This search determines the biaxial strain in the (001) plane that brings the mean nearest-neighbour distance of Cu (fcc) to 2.5547 Å, within 0.0030 Å. Calculations use SevenNet-0 and are performed in SevenNet. Runs are available only at the following settings: -2.25, -1.5, -0.75 and 0 %.

Run 1, at -1.5 %: 2.5161 Å. As stretching a crystal usually moves its atoms apart, a value that is too low indicates on which side to continue. The next run uses -0.75 % and yields 2.5353 Å. From a linear estimate the target lies at about +0.01 %. At 0 %, the nearest available setting, the value is 2.5545 Å. This value lies within the tolerance around the target of 2.5547 Å, so the search stops here.